Goal: among 12 crystals that contain arsenic, one with a minimum direct gap of 0.67 eV, within 0.06 eV. The minimum direct gap is calculated per candidate with SCAN in VASP 6.6.1. Before the calculations, each structure was relaxed using PBEsol. The mean atomic mass needs no new calculation. Its values for all candidates are:

```
candidate         mean atomic mass (u)
AlGaInAs3 (Pmm2)                 72.72
In3As2P (P3m1)                   87.55
Ga5InAs6 (P3m1)                  76.08
Al2AsP (Cm)                      39.96
VPb2AsO6 (Amm2)                  63.63
AlIn3As3P (R3m)                  78.40
Al2GaAsN4 (Pm)                   31.83
K2NaGaAs2 (Ibam)                 53.46
GaInAsP (Cm)                     72.61
Al3AsPN (Imm2)                   33.47
AlIn3As2P2 (R3m)                 72.90
Al6Sb5As (Cm)                    70.47
```

Within crystals that contain arsenic, earlier results show that the minimum direct gap is mostly smaller when the mean atomic mass is higher. Candidates are chosen with this in mind.

The search begins with Al2AsP, which gives 2.05 eV. We need a lower value and therefore a higher mean atomic mass. The next candidate, In3As2P (87.55 u), yields 0.22 eV. A straight line through the last two results puts the target at a mean atomic mass of about 75.85 u. Of those left, Ga5InAs6 comes nearest (76.08 u), and it gives 0.21 eV. The result for Ga5InAs6 moved away from the target, against the rule of thumb. The mean atomic mass is therefore not all that counts, and the search goes on. We need a higher value and therefore a lower mean atomic mass. The next candidate, K2NaGaAs2 (53.46 u), yields 1.33 eV. The last two results, joined by a straight line, point to a mean atomic mass near 66.79 u. Running VPb2AsO6, whose mean atomic mass of 63.63 u is the nearest among those left, gives 1.63 eV. VPb2AsO6 went the wrong way relative to the target. The mean atomic mass does not tell the whole story, so the search continues. We need a lower value and therefore a higher mean atomic mass. The next candidate, AlIn3As2P2 (72.90 u), yields 0.70 eV. The search ends with this crystal, which meets the target after six runs.